The mean nearest-neighbour distance of GaInBr2Cl2 (C2/m) depends on the biaxial strain in the (100) plane. Using rev-vdW-DF2 in Quantum ESPRESSO 7.5, we search for the setting that brings it to 2.6123 Å, within 0.0020 Å. Calculations can be carried out only at the following settings: -2, -1, 0, +1 and +2 %.

At -1 %, the calculation yields 2.5849 Å. It is known that stretching a crystal usually moves its atoms apart. With the present value too low, the search therefore continues with +1 %, and the result is 2.6029 Å. The last two runs suggest, by a linear estimate, a setting of about +2.0 %. The closest one available is +2 %, and it yields 2.6125 Å. Since this is within the tolerance, the search is complete.